Finding the biaxial strain in the (0001) plane that gives Ga4SeS3 (P3m1) a wanted volume per atom

Using PBE+D3(BJ) in GPAW 26.7.0, the volume per atom of Ga4SeS3 (P3m1) is calculated at several values of the biaxial strain in the (0001) plane until it comes to 22.18 Å³, within 0.04 Å³. The calculations are limited to -0.75, 0, +0.75 and +1.5 %, and no other settings are possible.

The first run, at 0 %, gives 22.46 Å³. So far the result is too high. From physics we know that stretching a crystal usually gives it more volume. Following that, the next run is at −0.75 %, which gives 22.21 Å³. That is close enough to the target 22.18 Å³, and the search ends after two runs.